Adjusting biaxial strain in the (010) plane to reach a target density in LaAuO2 (Pnnm)

The question is at which biaxial strain in the (010) plane the density of LaAuO2 (Pnnm) reaches 8.748 g/cm³, within 0.009 g/cm³. We answer it with HSE06 calculations in VASP 6.6.1. Keep in mind that the calculations are available at 0, +0.5, +1 and +1.5 % and at no other settings.

We start at +0.5 %. This gives 8.862 g/cm³.

At this point the result is too high. It is known that stretching a crystal usually lowers its density. Following that, the next run uses +1.5 %, and the value there is 8.747 g/cm³. That result is close enough to the target, and the search ends.